**Finding the biaxial strain in the (0001) plane that gives Si3Ge5 (P3m1) the wanted density**

Here the target is a density of 4.127 g/cm³ for Si3Ge5 (P3m1), within 0.010 g/cm³, and the quantity we vary is the biaxial strain in the (0001) plane. Calculations are done with PBE in GPAW. Keep in mind that calculations are available only at 0, +1, +2 and +3 %, so the answer has to be one of these settings.

At +1 %, the first calculation yields 4.059 g/cm³. So far the result is too low. Recall that stretching a crystal usually lowers its density. Following that, we try 0 % next and obtain 4.127 g/cm³. This meets the target of 4.127 g/cm³ within the tolerance, so no further runs are needed.